For NaLiV2O6 (C2/c), the question is which biaxial strain in the (001) plane brings the volume per atom to 13.68 Å³, within 0.04 Å³. This is answered by calculations with PBEsol in VASP 6.6.1. Runs are limited to -2, -1, 0, +1 and +2 %, and no intermediate settings are available.

At 0 %, the starting point, the result is 13.47 Å³. Physically, stretching a crystal usually gives it more volume. As the value so far is too low, the next run was made with +2 %, which yields 13.90 Å³.

Drawing a straight line through the two most recent points gives about +1.0 % for the target. The closest setting we can use is +1 %, and it yields 13.68 Å³. With this, the target of 13.68 Å³ is met within the tolerance, and the search stops here.